Using the unnamed code with PBEsol, we look for the biaxial strain in the (010) plane at which the band gap of ZnBeTeSe (Pmm2) comes to 1.315 eV, to within 0.020 eV. At settings other than -3, -2, -1 and 0 %, no runs can be done.

Starting at 0 % yields 1.412 eV. With the first run at a limit of the range and its value too high, the remaining choices all lie on one side. The run at −1 % yields 1.306 eV. That meets the target of 1.315 eV: −1 %, with 1.306 eV, after two runs. Exactly 1.315 eV would correspond, by interpolation, to about −0.92 %.